## GaAlAs2 (R3m): finding the biaxial strain in the (0001) plane that gives the wanted mean nearest-neighbour distance

At which biaxial strain in the (0001) plane does the mean nearest-neighbour distance of GaAlAs2 (R3m) come to 2.4570 Å, within 0.0010 Å? We run PET-MAD-S 1.6 calculations in UPET to find out. We restrict the search to -1, 0, +1 and +2 %, since the setup allows runs at these settings only.

Our first run uses +1 % and returns 2.4606 Å. The last run leaves the value too high. It is known that stretching a crystal usually moves its atoms apart. Accordingly, the next run takes 0 %, giving 2.4566 Å. This falls within the tolerance, which completes the search in two runs. An interpolation between the runs puts the exact value of 2.4570 Å at about +0.10 %.